Using VASP with HSE03, the electron affinity is calculated for one of 13 films that contain arsenic after another, until one comes within 0.020 eV of 3.639 eV. All calculations start from structures that had already been relaxed with PBEsol.

From earlier calculations, the candidates have the following values of band gap.

```
candidate,crystal structure,film,band gap (eV)
Al2Ga2In2Sb3As3(10-10),–,"7 Å, Sb at the surface",0.62
Al4Sb3As(010),Cm,4.3 Å,1.94
In2AsP(110),–,"9 Å, P at the surface",1.42
Al2AsP(11-20),R3m,3.9 Å,2.61
AlAs(10-10),wurtzite,17.4 Å,2.03
Al3B5As2N10(11-20),–,"7 Å, As at the surface",3.09
InAs(110),–,"9 Å, As at the surface",1.36
AlGaInAs3(10-10),–,"7 Å, As at the surface",1.44
In3As2N(100),Imm2,6.0 Å,1.18
In3SbAs2(11-20),P3m1,8.8 Å,1.23
GaAs(110),zinc blende,10.0 Å,1.17
Al2Ga2In2As3P3(10-10),–,"7 Å, P at the surface",1.76
TiRhAs(110),–,"8 Å, As at the surface",0.44
```

In earlier results for films that contain arsenic, the ones with a larger band gap mostly had a smaller electron affinity. This serves as a guide for the search. A first calculation for Al3B5As2N10(11-20) yields an electron affinity of 3.190 eV. That is too low, so the next candidate has a smaller band gap: Al2Ga2In2As3P3(10-10), with 1.76 eV. It gives 3.849 eV. The last two results, joined by a straight line, suggest a band gap of about 2.18 eV. Next is therefore AlAs(10-10), at 2.03 eV, the nearest remaining candidate, giving 3.642 eV. The result falls within the tolerance, so this crystal is the answer and no more candidates need checking.